## Finding the biaxial strain in the (010) plane that gives Ti2NbMoO8 (C2/m) a target mean nearest-neighbour distance

We determine the biaxial strain in the (010) plane at which the mean nearest-neighbour distance of Ti2NbMoO8 (C2/m) reaches 1.9613 Å within 0.0010 Å, using PBEsol calculations in VASP 6.6.1. We considered exclusively the values -3, -2, -1 and 0 %.

A first calculation at −1 % returns 1.9641 Å. Because stretching a crystal usually moves its atoms apart, a result that is too high points to −2 % as the next setting. This run gives 1.9589 Å. Between the adjacent settings −2 % and −1 %, the results enclose the target of 1.9613 Å. Neither lies within the tolerance, however. The best available setting is −2 %, giving 1.9589 Å. A linear estimate puts the target at roughly −1.5 %.